**Screening crystals of three elements for a target density**

Among 13 crystals of three elements, a crystal with a density of 3.994 g/cm³, within 0.200 g/cm³, was sought. Candidates were calculated one after another using HSE06 in the unnamed plane-wave code. Each candidate is listed below with its mean atomic mass, which was known before the search.

\begin{tabular}{lr}
\hline
candidate & mean atomic mass (u) \\
\hline
Nb2GaC (R3m) & 66.89 \\
Si5SnN8 (Pm) & 26.51 \\
Ga5In3Sb8 (I-4m2) & 104.20 \\
GaInP2 (P4/mmm) & 61.62 \\
MgNi2Te3 (P6\_322) & 87.42 \\
Pb2Se3S (Fmm2) & 113.90 \\
Nb5WMo4 (P4/mmm) & 103.22 \\
NbRuMo2 (F-43m) & 96.47 \\
Ga2AsN (Cm) & 57.09 \\
Ti2VC3 (P-3m1) & 30.45 \\
ScZrN2 (R-3m) & 41.05 \\
SnPb6S7 (R-3m) & 113.31 \\
Ba4PbO5 (I4/m) & 83.65 \\
\hline
\end{tabular}

In earlier results for crystals of three elements, a higher density was mostly found where the mean atomic mass was higher. This trend guided the search.

For the first candidate, Nb5WMo4, the calculated density was 10.400 g/cm³. Being too high, the value called for a crystal with a lower mean atomic mass. Si5SnN8, at 26.51 u, was chosen and gave 3.907 g/cm³. Its result lay close enough to the target of 3.994 g/cm³, so this was the crystal that was looked for.